Finding the strain along [0001] under uniaxial stress that gives Cd8Te5S3 (P3m1) a chosen volume per atom

We want to know the strain along [0001] under uniaxial stress at which Cd8Te5S3 (P3m1) has a volume per atom of 32.342 Å³, to within 0.020 Å³. The runs below were done with PET-OMat-S in UPET 0.3.1. Calculations are available only at the following settings: -1, 0, +1 and +2 %.

The search begins with a run at +1 %. The result is 32.477 Å³.

The value so far is too high. Since stretching a crystal usually gives it more volume, the next run moves to 0 %, which gives 32.342 Å³. The result lies within the tolerance, and no further runs are needed.